# Searching cadmium-doped crystals for a target change in volume per atom

Which of 11 cadmium-doped crystals has a change in volume per atom of 2.19 %, to within 0.10 %? We calculate the change in volume per atom one candidate at a time with PBEsol in VASP 6.6.1. For each candidate the distance to the site's neighbours is already known from earlier calculations:

```
candidate  crystal structure                      defect  mean distance to neighbours (Å)
LiAg3O2                 Ibam  Cd-doped, cell of 24 atoms                           2.2516
Sc2TaNbO8                 P2  Cd-doped, cell of 24 atoms                           2.2342
AlInSbAs                Pmm2  Cd-doped, cell of 32 atoms                           2.6960
Al3Ga5N8                  Cm  Cd-doped, cell of 32 atoms                           2.1548
In3Bi3S8                R-3m  Cd-doped, cell of 28 atoms                           2.7308
ZnAgPt2               P4/mmm  Cd-doped, cell of 32 atoms                           2.7879
Cu3Ag3Au2               P4mm  Cd-doped, cell of 32 atoms                           2.7555
Ba2Sn                   Pnma  Cd-doped, cell of 24 atoms                           3.7047
AlGaSbAs                P3m1  Cd-doped, cell of 48 atoms                           2.6834
ScInN2                P4/mmm  Cd-doped, cell of 32 atoms                           2.3386
Li                       hcp  Cd-doped, cell of 48 atoms                           2.9573
```

For cadmium-doped crystals, earlier results suggest that as the distance to the site's neighbours rises, the change in volume per atom tends to fall. That helps in choosing which candidate to try.

1. The first candidate is Cd-doped Li, and its change in volume per atom comes out as -1.37 %.
2. That falls short. A crystal with a smaller distance to the site's neighbours is next, namely Cd-doped Al3Ga5N8 at 2.1548 Å, giving 2.23 %.

The search ends here, since this crystal is the one sought.